We have 11 crystals of space group I-4m2 that contain silicon and want one whose maximum zone-centre phonon frequency without LO shift is 334.1 cm⁻¹, give or take 20.0 cm⁻¹. The maximum zone-centre phonon frequency without LO shift is calculated with the unnamed code at the PBEsol level, one crystal at a time.

The table below lists the mean nearest-neighbour distance of each candidate, taken from earlier calculations.

| candidate | mean nearest-neighbour distance (Å) |
|---|---|
| Hf2SiSnO8 | 1.8391 |
| ThGaSi | 2.6483 |
| TiSiC | 1.9362 |
| BaMgSi3 | 2.7785 |
| HfSi4C5 | 1.9232 |
| HfPtRuSi2 | 2.4561 |
| HfSi2Ge3 | 2.4427 |
| LuTaSi2O8 | 1.7146 |
| SiGe | 2.5594 |
| Hf2WSiO8 | 1.8174 |
| Si4SnC5 | 1.9224 |

Among crystals of space group I-4m2 that contain silicon, a larger mean nearest-neighbour distance has mostly gone with a lower maximum zone-centre phonon frequency without LO shift in earlier results, and this helps us decide what to try next.

We begin with Hf2WSiO8, which gives a maximum zone-centre phonon frequency without LO shift of 930.8 cm⁻¹.

That is too high, so we pick a crystal with a larger mean nearest-neighbour distance: ThGaSi, whose mean nearest-neighbour distance is 2.6483 Å. It gives 379.9 cm⁻¹.

A straight line through the last two results puts the target at a mean nearest-neighbour distance of about 2.7174 Å. Of the crystals left, BaMgSi3 comes nearest, with 2.7785 Å, and it gives 333.5 cm⁻¹.

The answer is BaMgSi3, with 333.5 cm⁻¹. It took three runs to get there.